Our task is to find, among 11 crystals that contain niobium, a crystal whose density of states near the Fermi level is 0.8 states/eV per atom, within 0.1 states/eV per atom. Each candidate is calculated in turn with revPBE, using SIESTA 5.4.2.

We start from values of mean nearest-neighbour distance that were already calculated for every candidate:

```
candidate  structure  mean nearest-neighbour distance (Å)
NbW2       CdI2 type                                2.753
Hf3NbN4       P4/mmm                                2.235
Zr2Nb2WC5       R-3m                                2.264
NbVN2          P-6m2                                2.134
ZrTaNb2N4        R3m                                2.222
NbV        CsCl type                                2.761
NbN          WC type                                2.246
NbN        rock salt                                2.221
Ba2NbRuO6      Fm-3m                                2.204
TaNb3C4         Imm2                                2.278
TiNbMo2         P2/m                                2.750
```

For crystals that contain niobium, earlier results suggest that mean nearest-neighbour distance and density of states near the Fermi level mostly rise together. A candidate with a larger mean nearest-neighbour distance is therefore likely to have a higher density of states near the Fermi level, and we choose accordingly.

First we calculate Hf3NbN4 and find 0.3 states/eV per atom. The value lies below the target. Moving to a larger mean nearest-neighbour distance, we calculate TaNb3C4, whose mean nearest-neighbour distance is 2.278 Å, and get 0.9 states/eV per atom. That is close enough to the target of 0.8 states/eV per atom, so this crystal is our answer.